### The biaxial strain in the (10-10) plane at which CdHgS2 (P3m1) reaches a given minimum direct gap

The target is a minimum direct gap of 1.04 eV for CdHgS2 (P3m1), within 0.01 eV. The setting to vary is the biaxial strain in the (10-10) plane. Each run uses HSE06@PBE in GPAW 26.7.0. The geometries used here were relaxed with another method, PBEsol. We can run the calculation at 0, +0.8, +1.6 and +2.4 % only.

The first run is at +0.8 %. It gives 1.09 eV. This is above the target. With only one run, the direction is unclear. So we also run at +2.4 %. The result is 0.98 eV.

A straight line through the last two runs reaches the target at about +1.53 %. The nearest available setting is +1.6 %. It gives 1.04 eV. This meets the target 1.04 eV. No further runs are needed.